Calculations with SevenNet-l3i5 in SevenNet were run to find the pressure that brings the lattice parameter a of GaAs (wurtzite) to 4.0412 Å, within 0.0020 Å. For this search, the permitted settings are 0, 0.5, 1 and 2 GPa and no others.

At 0 GPa, the first run gives 4.0635 Å. It is known that pressure usually shortens the lattice parameters. As the current value is too high, the next setting is 0.5 GPa, and it gives 4.0514 Å.

Drawing a straight line through the last two results puts the target near 0.92 GPa, so the next run is at 1 GPa. It gives 4.0399 Å. Since the result falls within the tolerance of the target, the search ends.

Listed in the following table are all runs, in the order they were made.

```
pressure (GPa)   a (Å)
0               4.0635
0.5             4.0514
1               4.0399
```